**A target band gap among crystals of space group Imm2 that contain phosphorus**

Which of 13 crystals of space group Imm2 that contain phosphorus has a band gap of 0.70 eV, within 0.07 eV? We calculate the band gap for one candidate at a time, with r2SCAN in VASP. All structures are first relaxed with PBEsol. Only then do we compute the values. We already know the mean atomic mass for each candidate:

\begin{tabular}{lr}
\hline
candidate & mean atomic mass (u) \\
\hline
Ga2InSbP2 & 73 \\
Nb2P2SeS & 60 \\
Ba4Cu4SbAsP2 & 89 \\
Al3GaInP5 & 42 \\
TaNbP2 & 84 \\
Al2InP3 & 44 \\
GaIn2P3 & 65 \\
AlGaInP3 & 51 \\
Al2GaAsP2 & 43 \\
AlIn4AsP4 & 69 \\
Ga2In3AsP4 & 68 \\
GaIn4P5 & 68 \\
Al3SbAsP & 51 \\
\hline
\end{tabular}

The choice follows a trend from earlier results for crystals of space group Imm2 that contain phosphorus: a higher mean atomic mass mostly comes with a smaller band gap. We start with AlIn4AsP4. The result is 1.28 eV. Too high. TaNbP2 has a higher mean atomic mass, 84 u. Its result is 0.00 eV. Fit a straight line to the last two results. The target sits at a mean atomic mass of about 76 u. Ga2InSbP2, with 73 u, is the best match left and yields 0.43 eV. Compare the remaining candidates with the range from 69 u to 73 u. The results so far and the search rule put the wanted mean atomic mass inside this range. No untried candidate lies inside it. The search therefore ends without a result. Of the crystals computed, Ga2InSbP2 gives the closest value, 0.43 eV.